Films that contain arsenic: looking for a given electron affinity

The task is to find which of 11 films that contain arsenic has an electron affinity of 4.16 eV, within 0.03 eV. We calculate the electron affinity for one candidate at a time with PW91 in VASP 6.6.1. We did not relax the structures with the same method. They had already been relaxed with PBEsol. The table below lists the band gap of each candidate, taken from earlier calculations.

```
candidate          crystal structure    film  band gap (eV)
Ga5Sb2As2P(11-20)                R3m   8.2 Å           0.79
Ga3SbAs2(010)                   Imm2  18.5 Å           0.50
In3SbAsP(010)                   Imm2   8.7 Å           0.68
InAs(110)                zinc blende  19.4 Å           0.37
GaInAs2(11-20)                   R3m   4.2 Å           1.56
Al6SbAs3P2(10-10)               P31m  12.0 Å           1.56
Al2AsP(11-20)                    R3m  13.8 Å           0.91
Li2AlCuAs2(11-20)                R3m   8.3 Å           0.51
CdAs(010)                       Pbca  11.7 Å           0.49
GaInSbAs(11-20)                  R3m   8.6 Å           0.79
GaIn2As3(100)                  I-4m2   4.2 Å           1.14
```

The choice is guided by what earlier results show for films that contain arsenic: where the band gap is larger, the electron affinity is mostly smaller. Our first candidate, GaInSbAs(11-20), gives an electron affinity of 3.99 eV. We are below the target. The next crystal, Li2AlCuAs2(11-20), has a smaller band gap (0.51 eV) and gives 3.41 eV. The result for Li2AlCuAs2(11-20) breaks the rule of thumb, a reminder that the band gap is not the only factor. The search continues. Since the result is too low, the next candidate should have a smaller band gap. We take CdAs(010) (0.49 eV) and get 4.17 eV. This is the crystal we were looking for, so the search stops here.